Calculations with B3LYP in the unnamed code were used to determine the biaxial strain in the (100) plane at which SnO2 (rutile) attains a minimum direct gap of 3.0 eV, within 0.1 eV. Structural relaxation had been carried out beforehand with HSE06. Only the settings -3, -1.5, 0, +1.5 and +3 % are accessible in the present set of runs.

The first run, at -3 %, gives 3.6 eV. 0 % was tried next, because the first run, made at the end of the range of settings, gave a value that was too high and left candidates on one side only. It gave 3.2 eV. Linear estimation from the last two results places the target near +1.5 %, so we ran +1.5 %, which yields 3.0 eV. The result agrees with the target of 3.0 eV within the tolerance, so the search stopped here.

A full record of the runs, kept in the order of execution, is given in the table below.

```
strain (%)  minimum direct gap (eV)
-3                              3.6
0                               3.2
1.5                             3.0
```